I ask at which share of As replaced by P the volume per atom of TaAs (NiAs type) reaches 16.5 Å³, within 0.1 Å³, and answer this with PBEsol calculations in VASP 6.6.1. The settings available to me were 0, 33.3, 50, 83.3 and 100 %, and I have no results in between.

I start at 0 % and obtain 17.0 Å³. I began at an extreme of the setting range and obtained a value above the target. That left settings on one side only, and I continued with 33.3 %, which yielded 16.5 Å³. I reach the target at 33.3 % with 16.5 Å³, after two runs in total.